At which biaxial strain in the (0001) plane does the maximum zone-centre phonon frequency without LO shift of BeCdSeS (P3m1) reach 516.2 cm⁻¹, within 0.5 cm⁻¹? Calculations with PBEsol in VASP answer this. The available settings are limited to -3.6, -2.4, -1.2 and 0 %.

The search starts at 0 %. The result is 514.2 cm⁻¹. At the extreme setting of the first run, the value is too low. This leaves settings on one side only. The search moves to -1.2 %. It gives 516.2 cm⁻¹. This is within the tolerance of the target. The search ends with two runs in total.